Using PET-OMat-S in UPET, I looked for the strain along [0001] under uniaxial stress that brings the density of Co4RuSi10 (R-3m) to 5.089 g/cm³, to within 0.004 g/cm³. I should say that runs are possible at -3, -1.5, 0, +1.5 and +3 % and at nothing in between.

The first run was at 0 %, with a result of 5.141 g/cm³.
Up to now the value is too high. It is known that stretching a crystal usually lowers its density. Following that, the search moves on to +3 %, where the result is 5.091 g/cm³.
That meets the target within the tolerance, so there was no need to go further. In all, the search used two runs.